**Dependence of the in-plane stress of W3MoO12 (P4) on the biaxial strain in the (001) plane**

At what biaxial strain in the (001) plane does the in-plane stress of W3MoO12 (P4) come to 3.166 GPa, within 0.300 GPa? To find out, calculations were run with PBE in VASP 6.6.1. Calculations are available only at the settings -1.5, -0.75, +0.75 and +1.5 %.

The initial run is made at -0.75 % and gives -0.972 GPa.

The value so far is too low. Since more stretching needs more tensile stress, the next run used +0.75 %, which gave 0.673 GPa.

Since the previous step was in the right direction but too short, the search goes further, to +1.5 %, where the result is 3.126 GPa.

Since this value is within the tolerance of the target value, no further runs are needed.